Control of the lattice parameter c of WSiC2 (R3m) by share of C replaced by P

PBE calculations with VASP 6.6.1 locate the share of C replaced by P giving WSiC2 (R3m) a lattice parameter c of 17.14 Å (tolerance 0.04 Å). Calculations are available only at 0, 7.14, 12.5 and 25 %.

The run at 12.5 % returns 17.26 Å. This is too high, and one run does not show the direction, so a second run follows at 7.14 %. It gives 17.06 Å. Settings 7.14 % and 12.5 % are neighbours whose results enclose the target of 17.14 Å. Neither is within tolerance, so no setting qualifies. The closest result, 17.06 Å, comes from 7.14 %. A linear estimate places the target at about 9.3 %.